Which of 11 films with (11-20) faces that contain selenium has an ionisation energy of 5.884 eV, within 0.060 eV? We answer this by calculating candidates one by one with HSE06 in VASP.

The following table gives the band gap of the candidates, as found in earlier calculations.

```json
[
  {"candidate": "MgSnPbSe3(11-20)", "crystal structure": "P3m1", "film": "6.2 Å", "band gap (eV)": 0.9},
  {"candidate": "Mg2Zn3TeSe4(11-20)", "crystal structure": "R3m", "film": "8.2 Å", "band gap (eV)": 3.0},
  {"candidate": "Zn4CdTeSe4(11-20)", "crystal structure": "R3m", "film": "4.1 Å", "band gap (eV)": 3.2},
  {"candidate": "Ge2TeSe(11-20)", "crystal structure": "R3m", "film": "6.1 Å", "band gap (eV)": 1.1},
  {"candidate": "InHgPSe(11-20)", "crystal structure": "R3m", "film": "12.6 Å", "band gap (eV)": 1.4},
  {"candidate": "ScInSe2(11-20)", "crystal structure": "R3m", "film": "9.6 Å", "band gap (eV)": 1.4},
  {"candidate": "ZnAl4As4Se(11-20)", "crystal structure": "R3m", "film": "8.0 Å", "band gap (eV)": 2.0},
  {"candidate": "Sc2SeC(11-20)", "crystal structure": "R3m", "film": "5.6 Å", "band gap (eV)": 1.6},
  {"candidate": "GaCdSbSe(11-20)", "crystal structure": "R3m", "film": "19.4 Å", "band gap (eV)": 1.4},
  {"candidate": "ZnAlAsSe(11-20)", "crystal structure": "R3m", "film": "4.0 Å", "band gap (eV)": 3.4},
  {"candidate": "AlCdAsSe(11-20)", "crystal structure": "R3m", "film": "8.2 Å", "band gap (eV)": 2.4}
]
```

The choice is guided by a trend seen in earlier results for films with (11-20) faces that contain selenium: a larger band gap mostly comes with a higher ionisation energy.

The first candidate is ScInSe2(11-20), and its ionisation energy comes out as 4.996 eV. That falls short, so a crystal with a larger band gap is next. For ZnAl4As4Se(11-20), with a band gap of 2.0 eV, we find 5.904 eV. This crystal is the one we were looking for, found after two runs.